The aim here is to find the pressure at which TlSnI3 (Cmcm) has a volume per atom of 34.64 Å³, give or take 0.30 Å³. Each run uses PBEsol in the unnamed plane-wave code. The available settings are limited to 0, 0.3, 0.7, 1.5, 3 and 5 GPa.

Run one is at 1.5 GPa and comes out at 36.19 Å³.

So far the result is too high, and pressure lowers the volume per atom. That points to 3 GPa, and the run there gives 34.53 Å³. That is within tolerance of the target, so the search stops here after two runs.